Target: an ionisation energy of 4.73 eV, within 0.10 eV. Candidates: 15 films with (001) faces. Method: HSE06@PBE in GPAW 26.7.0, one calculation per candidate. The geometries come from an earlier relaxation with PBE. From previous calculations, the band gap of every candidate is known. The table lists them.

```
candidate     crystal structure              film  band gap (eV)
Si(001)                 diamond  13.7 Å, H-capped          1.654
MoPbO4(001)              I4_1/a            12.3 Å          4.192
MgTa2O6(001)           P4_2/mnm            18.5 Å          4.714
Mg2ZnO3(001)               Immm             9.1 Å          2.982
Si4Ge(001)                 C2/m   8.3 Å, H-capped          2.179
SrTe2(001)                 Pa-3             7.9 Å          2.368
Si3Ge(001)                 P2/m  13.5 Å, H-capped          1.333
ZnO(001)              rock salt             6.5 Å          2.290
Ba2HfO4(001)             I4/mmm            13.6 Å          4.049
NaBr(001)             rock salt             9.1 Å          5.307
Y2HfO5(001)                Cmcm             5.4 Å          3.988
ZrSO(001)                 P2_13             8.6 Å          3.255
Al2O3(001)                 C2/m            11.0 Å          4.522
MgGeO3(001)                C2/m            17.8 Å          4.099
SiGe2(001)                 Cmcm  13.1 Å, H-capped          0.907
```

For films with (001) faces, earlier data suggest the band gap and the ionisation energy mostly rise together: a larger band gap usually means a higher ionisation energy. This steers the search.

Candidate one is SrTe2(001), and it gives 5.64 eV. Above target. Next is Si(001), chosen for its smaller band gap (1.654 eV), and it gives 5.26 eV. Too high, so the next pick has a smaller band gap. That is Si3Ge(001), at 1.333 eV, and it comes out at 4.78 eV. This crystal fits the target, and the search ends here.